Which of 8 crystals that contain gallium has a band gap of 0.74 eV, within 0.04 eV? The band gap is calculated for one candidate at a time with LDA (VWN) in FLEUR MaX-R8.1. The crystal structures had been relaxed with PBE before these calculations.

The candidates and their known mean atomic mass are as follows:

| candidate | mean atomic mass (u) |
|---|---|
| GaInSb2 (P-4m2) | 107.0 |
| Al3GaS6 (R3) | 34.3 |
| Sr2Zr2GaIr4 (C2/m) | 132.9 |
| MnGa (P4/mmm) | 62.3 |
| Al2GaB3P3N3 (P31m) | 24.3 |
| AlGaInN3 (Imm2) | 42.3 |
| Sc8AlGaN10 (R-3m) | 29.8 |
| Zn2GaCoN (P4/mmm) | 54.7 |

The choice is guided by a trend seen in earlier results for crystals that contain gallium: those with a higher mean atomic mass mostly show a smaller band gap.

1. The first candidate is Zn2GaCoN, with a band gap of 0.00 eV.
2. The value falls short of the target. Next is Al2GaB3P3N3, which has a lower mean atomic mass (24.3 u), and it gives 0.95 eV.
3. A linear estimate places the target at a mean atomic mass of about 31.0 u. The nearest candidate still available is Sc8AlGaN10, with 29.8 u, and its result is 0.16 eV.

The search ended without a match. Judging by the results so far and the rule that guided the search, the wanted crystal should have a mean atomic mass between 24.3 u and 29.8 u, but none of the untried candidates falls in that range. The closest result was that of Al2GaB3P3N3, at 0.95 eV.